Among 9 crystals of four elements, we look for a Debye temperature of 272.9 K, to within 10.0 K, running PBEsol in VASP for one candidate after another. Listed below is the mean nearest-neighbour distance for each candidate, taken from earlier calculations.

| candidate | mean nearest-neighbour distance (Å) |
|---|---|
| RbKCd2F6 (Fm-3m) | 2.3874 |
| SrScGeH (P-6m2) | 2.4350 |
| Mg4TeSe2S (I-42m) | 2.5273 |
| LaY2Cu3O6 (C2/m) | 1.9318 |
| RbMg4As2P (P4/mmm) | 2.7644 |
| Sc2PdPtSb2 (P-4m2) | 2.7228 |
| LuAlGa2O6 (R3) | 1.9414 |
| Ti2TaC2N (P-3m1) | 2.1497 |
| Cs2CdPbH6 (Fm-3m) | 2.2877 |

Among crystals of four elements, earlier results show that a larger mean nearest-neighbour distance mostly goes with a lower Debye temperature, and the choice follows this. Starting with Ti2TaC2N gives 757.4 K. With the value too high, RbMg4As2P is tried next for its larger mean nearest-neighbour distance of 2.7644 Å. Result: 270.2 K. This is the crystal that was looked for. It meets 272.9 K, and the search needed two runs.